Strain along [11-20] under uniaxial stress required for a chosen maximum zone-centre phonon frequency without LO shift in SnSe2 (CdI2 type)

Target: a maximum zone-centre phonon frequency without LO shift of 239 cm⁻¹ for SnSe2 (CdI2 type), to within 1 cm⁻¹, by varying the strain along [11-20] under uniaxial stress. Calculations were done with PET-OMat-S+D3(BJ) in UPET 0.3.1. Calculations can only be run at the following settings: 0, +0.75, +1.5 and +2.25 %.

We started at +2.25 %, which gives 234 cm⁻¹. The opening run used the end setting and fell short. Only one side of the range is left to try, so the next run uses +1.5 %, giving 235 cm⁻¹.

Right direction, not far enough: the run at +0.75 % yields 241 cm⁻¹. No available setting hits 239 cm⁻¹ closely enough. It sits between the values for the neighbouring settings +0.75 % and +1.5 %, with +0.75 % the closer at 241 cm⁻¹. A linear estimate between the two reaches the target at about +1.00 %.